A search among crystals that contain gallium for a given band gap

The goal was to identify which of 11 crystals that contain gallium has a band gap of 0.951 eV to within 0.070 eV. For this purpose, the band gap was calculated with MS2 in GPAW 26.7.0, one candidate after another. Structural relaxation had been carried out separately with PBE before the properties were computed. For all candidates, the mean atomic mass is available in advance and is summarized below.

| candidate | structure | mean atomic mass (u) |
|---|---|---|
| AlGa2SbAs2 | I-4m2 | 73 |
| AlGa2SbP2 | P3m1 | 58 |
| AlGa2InP4 | Cm | 51 |
| AlGa6As5P2 | Cm | 63 |
| GaB2Sb2As | P3m1 | 68 |
| Ga2SbAs2P | Imm2 | 74 |
| GaNi2 | P6_3/mmc | 62 |
| GaInSbP | Pmm2 | 84 |
| AlGaBN3 | P3m1 | 25 |
| GaP | wurtzite | 50 |
| Ga2AuPd | Heusler | 111 |

The choice of candidates was guided by earlier results for crystals that contain gallium, in which a higher mean atomic mass mostly goes together with a smaller band gap.

We began with GaB2Sb2As, for which the calculation yields 0.000 eV. As the value lies below the target, the search continued with GaP, which has a lower mean atomic mass of 50 u and gives 1.764 eV. A straight line through the last two results puts the target at a mean atomic mass of about 58 u. Of the candidates left, AlGa2SbP2 comes nearest, with 58 u. It gives 0.000 eV. Going by a linear estimate through the last two results, the target lies at a mean atomic mass near 54 u. Among the remaining crystals, AlGa2InP4 is closest with 51 u, and it gives 1.504 eV. The search does not yield a crystal with the desired properties. On the basis of the results already in hand and the rule that directed the choice of candidates, such a crystal would have a mean atomic mass from 51 u to 58 u, but none of the untried candidates lies in this range. The nearest approach to it came from AlGa2InP4, with 1.504 eV.